Tuning the volume per atom of Si (P6_3/mmc) by biaxial strain in the (0001) plane

The question is at which biaxial strain in the (0001) plane the volume per atom of Si (P6_3/mmc) reaches 20.147 Å³, within 0.040 Å³. I answer it with PBEsol calculations in SIESTA. For this check, calculations are possible at -2.25, -1.5, -0.75 and 0 % only, and I cannot add intermediate settings.

My first setting was 0 %, which gives 20.373 Å³.

Status: the value is too high. From physics, stretching a crystal usually gives it more volume. I therefore ran -0.75 % next, which returned 20.124 Å³.

That meets the target within tolerance. I ended the search after two runs.

Exactly 20.147 Å³ would need about -0.681 %, interpolated between the runs.